**On the pressure required for a given mean nearest-neighbour distance of SrPbAsI (Pmm2)**

The aim is to find the pressure at which the mean nearest-neighbour distance of SrPbAsI (Pmm2) equals 2.8624 Å, within a tolerance of 0.0030 Å. The calculations use LDA in GPAW 26.7.0. The set of settings at which calculations were possible is limited to 0, 0.5, 1, 1.5 and 2 GPa.

A first run is made at 0 GPa, giving 2.8998 Å. The value obtained so far is too high. Since pressure usually brings the atoms closer together, the next run uses 1 GPa, which gives 2.8732 Å. Drawing a straight line through the two most recent results suggests about 1.41 GPa. The run is therefore made at 1.5 GPa, the nearest available setting, and yields 2.8604 Å. Since this agrees with the target of 2.8624 Å to within the tolerance, the search concludes after three runs.